For 12 gallium vacancies, the question is which one has a defect formation energy of 3.1 eV, give or take 0.3 eV. The defect formation energy of each candidate is calculated in turn with SevenNet-l3i5+D3(BJ) in SevenNet.

Each candidate's outward shift of the neighbours comes from earlier calculations and is shown in the following table.

\begin{tabular}{lrrr}
\hline
candidate & crystal structure & defect & mean outward shift of neighbours (Å) \\
\hline
GaIn3Se4 & P3m1 & Ga vacancy, cell of 31 atoms & -0.6 \\
GaBP2 & R3m & Ga vacancy, cell of 27 atoms & -0.3 \\
Al2Ga5InN8 & I-4m2 & Ga vacancy (site 1 of 2), cell of 31 atoms & 0.2 \\
GaAlN2 & P3m1 & Ga vacancy (site 2 of 2), cell of 31 atoms & 0.2 \\
Ga4TeSe2S & P3m1 & Ga vacancy (site 4 of 4), cell of 31 atoms & -0.2 \\
ScGaInN3 & Imm2 & Ga vacancy, −2.4\% biaxial strain in the (001) plane, cell of 29 atoms & 0.3 \\
AlGa3As2P2 & P3m1 & Ga vacancy (site 3 of 3), cell of 31 atoms & -0.3 \\
AlGaIn2N4 & P3m1 & Ga vacancy, cell of 31 atoms & 0.2 \\
Ga4CdO7 & C2/c & Ga vacancy (site 2 of 2), cell of 23 atoms & 0.1 \\
AlGa6As7 & R3m & Ga vacancy (site 2 of 6), cell of 41 atoms & -0.3 \\
GaS & P6\_3/mmc & Ga vacancy, cell of 31 atoms & -0.1 \\
MgGa2O4 & spinel & Ga vacancy, cell of 27 atoms & 0.2 \\
\hline
\end{tabular}

The choice of candidates follows a pattern seen in earlier results for gallium vacancies: a larger outward shift of the neighbours mostly comes with a higher defect formation energy.

First in line is the Ga vacancy in MgGa2O4, with a defect formation energy of 9.2 eV. The result exceeds the target. Moving to a smaller outward shift of the neighbours, the next candidate is the Ga vacancy in GaBP2 (-0.3 Å), which gives 0.1 eV. By a linear estimate from the last two results, the target corresponds to an outward shift of the neighbours of about -0.1 Å. Among those left, the Ga vacancy in GaS is nearest with -0.1 Å. It gives 2.9 eV. This is the crystal that was looked for, so the search ends here.